Search among crystals that contain sulfur for a target effective electron mass

The aim of this search is an effective electron mass of 0.869 mₑ within 0.030 mₑ among 14 crystals that contain sulfur. The effective electron mass of each candidate was calculated individually with rev-vdW-DF2 in VASP. All calculations used structures that had previously been relaxed with PBEsol.

From earlier calculations, I have the following values of minimum direct gap for the candidates.

```
candidate,structure,minimum direct gap (eV)
K2Hg3Pb2S8,C2,1.17
ZnS,wurtzite,2.20
Ge3TeSeS,Cm,0.32
Na2H6SeSO10,P1,4.00
ZnPbS2,R3m,1.56
Ag2H6SeSO10,P1,1.60
Nb2S5,Pmmn,0.84
Li2HgSnSe3S,Cm,0.89
Ga2S3,Cc,1.78
Li2H6SeSO10,P1,4.06
K2Hg3Ge2S8,C2,1.99
In2S3,Cc,1.53
Ga2CS,R3m,1.09
Na2HgSnSe3S,Cm,0.63
```

For crystals that contain sulfur, earlier calculations show that the effective electron mass mostly rises with the minimum direct gap: a larger minimum direct gap usually comes with a larger effective electron mass. This guided my choice.

The effective electron mass of ZnS, the first candidate, is 0.176 mₑ. To raise the result, I turned to Li2H6SeSO10, which has a larger minimum direct gap of 4.06 eV. Its result is 0.894 mₑ. With this result, the crystal meets the target value 0.869 mₑ, and no further candidates were needed.